Runs with PET-OMat-S in UPET determine at which biaxial strain in the (0001) plane the volume per atom of Al2PN (P3m1) equals 15.238 Å³, within 0.050 Å³. Only the settings -2.4, -1.2, 0, +1.2 and +2.4 % are available for runs.

We start at +1.2 % and obtain 15.498 Å³.

The current result is too high, and stretching a crystal usually gives it more volume. The next run therefore uses 0 % and yields 15.251 Å³.

The target of 15.238 Å³ is met within the tolerance, so no further run is needed.